The task: find, among 12 crystals of space group P3m1, a crystal whose Debye temperature comes within 10.00 K of 478.07 K. MACE computes one candidate after the other with MACE-MPA-0.

From earlier calculations, the mean nearest-neighbour distance of each candidate is known. The values are as follows.

| candidate | mean nearest-neighbour distance (Å) |
|---|---|
| AlCuAg2 | 2.6402 |
| Zn2TeSe | 2.5411 |
| Hg2TeSe | 2.7630 |
| ZnInNiBi | 2.5935 |
| Al5GaAs3N3 | 2.0812 |
| AlGa5BiAs5 | 2.5040 |
| TiVMo2N4 | 2.1301 |
| Cd2TeSe | 2.7504 |
| Al6As3P2N | 2.2982 |
| Hf2Mo2CN3 | 2.2238 |
| Si4GeSn | 2.4261 |
| Al2Co2Cu | 2.3978 |

In earlier results for crystals of space group P3m1, candidates whose mean nearest-neighbour distance is larger mostly have a Debye temperature that is lower. This guides which one the search tries.

For Al2Co2Cu, the first candidate, the calculation returns 404.53 K. Since the value lies below the target, we choose Al6As3P2N for its smaller mean nearest-neighbour distance, 2.2982 Å. Its result is 363.45 K. Against expectation, Al6As3P2N takes the result further from the target. The mean nearest-neighbour distance clearly does not settle everything, and the search goes on. Since the value lies below the target, we choose TiVMo2N4 for its smaller mean nearest-neighbour distance, 2.1301 Å. Its result is 756.96 K. On a straight line, the target sits at a mean nearest-neighbour distance around 2.2492 Å. We pick Hf2Mo2CN3, whose mean nearest-neighbour distance of 2.2238 Å comes closest, and obtain 471.09 K. This crystal fits the target, and the search finishes after four runs.